### Selection of a crystal by minimum optical phonon frequency from crystals that contain silicon

The question is which of 9 crystals that contain silicon has a minimum optical phonon frequency of 91.01 cm⁻¹, within 4.00 cm⁻¹. The minimum optical phonon frequency is calculated with HSE06 in the unnamed code, one candidate at a time.

The volume per atom of each candidate is known from earlier calculations and is listed in the following table.

| candidate | structure | volume per atom (Å³) |
|---|---|---|
| SiSn | P6_3mc | 27.09 |
| ZnCdSi2As4 | I-4 | 22.83 |
| HfMoSi | P-62m | 16.38 |
| Pd4SiGe | P4/mmm | 15.82 |
| ScSiO | R-3m | 14.60 |
| NbMoSi4 | C2/m | 13.86 |
| SiC | R3m | 10.28 |
| MnCu2SiS4 | Pmn2_1 | 18.89 |
| V3WSi2 | Fmm2 | 13.32 |

Earlier results for crystals that contain silicon show that those with a larger volume per atom mostly have a lower minimum optical phonon frequency, and this trend guided the choice.

1. A calculation for MnCu2SiS4, the first candidate, yields 59.89 cm⁻¹.
2. As the value is below the target, HfMoSi is chosen next for its smaller volume per atom of 16.38 Å³, and it gives 74.88 cm⁻¹.
3. Drawing a straight line through the last two points suggests a volume per atom of roughly 13.68 Å³, and NbMoSi4, at 13.86 Å³, is the closest candidate left. Its value is 202.68 cm⁻¹.
4. From the last two results, a linear estimate points to a volume per atom of about 16.06 Å³. Among the crystals not yet calculated, Pd4SiGe lies nearest, at 15.82 Å³, and gives 93.49 cm⁻¹.

Its result meets the target of 91.01 cm⁻¹ within the tolerance, which identifies it as the crystal sought.